Pressure as a control parameter for the lattice parameter a of SrZn2Sb2 (P-3m1)

Calculations with MACE-MPA-0 in MACE 0.3.16 are used to locate the pressure at which SrZn2Sb2 (P-3m1) has a lattice parameter a of 4.499 Å, within 0.005 Å. Calculations are available only at 0, 1, 2 and 4 GPa.

The search starts at 2 GPa, where the result is 4.548 Å.

So far the value is too high. It is known that pressure usually shortens the lattice parameters. The next run accordingly used 4 GPa and obtained 4.500 Å.

This meets the target 4.499 Å within the tolerance, and no further run is needed.